## Screening crystals that contain manganese for a given net spin moment per atom

The search looks among 9 crystals that contain manganese for one with a net spin moment per atom of 0.873 μB, within 0.030 μB. Each candidate is calculated in turn with PBEsol in GPAW. All structures were first relaxed with rev-vdW-DF2. The values were then calculated on these structures. For each candidate, the density of states near the Fermi level was calculated earlier. These values appear below.

| candidate | structure | DOS within 0.2 eV of the Fermi level (states/eV per atom) |
|---|---|---|
| MnPb2N2 | I4/mmm | 0.25 |
| MnTeS | P-6m2 | 0.65 |
| MnWP2Br2 | P-6m2 | 0.38 |
| Mn2AsBr | R3m | 0.49 |
| MnZnO2 | P4mm | 0.24 |
| Mn2SbBr | R3m | 0.51 |
| MnFeSe2 | P-4m2 | 0.81 |
| Mn2As3P2Cl3 | P31m | 0.17 |
| Mn2BiBr | R3m | 0.73 |

Among crystals that contain manganese, a higher density of states near the Fermi level mostly goes with a smaller net spin moment per atom, according to earlier results. The search made use of this.

First, MnFeSe2 is tried. It gives a net spin moment per atom of 0.812 μB.

This falls short of the target. Mn2BiBr is chosen next, since its density of states near the Fermi level of 0.73 states/eV per atom is lower. The result is 0.077 μB.

The value for Mn2BiBr moved away from the target, against expectation. The density of states near the Fermi level is therefore not the whole story. The search goes on. Being too low, this result points to a crystal with a lower density of states near the Fermi level. The choice falls on MnPb2N2 (0.25 states/eV per atom), which yields 0.598 μB.

The result is too low. The next crystal, Mn2As3P2Cl3, has a lower density of states near the Fermi level of 0.17 states/eV per atom. It yields 0.858 μB.

This is the crystal that was looked for. No further crystals were checked.